The strain along [0001] under uniaxial stress at which the band gap of ZnSe (wurtzite) reaches 1.096 eV, within 0.006 eV, was determined by calculations with PBE in VASP 6.6.1. No runs can be made at settings other than -0.8, 0, +0.8 and +1.6 %.

At 0 %, the first run gave 1.182 eV. Too high a value was obtained, and one run does not show which way to go. A second run at -0.8 % gave 1.222 eV. A straight line through the last two runs reaches the target at about +1.72 %. The nearest available setting, +1.6 %, was run next and gave 1.095 eV. This lies within the tolerance, and the search was stopped after three runs.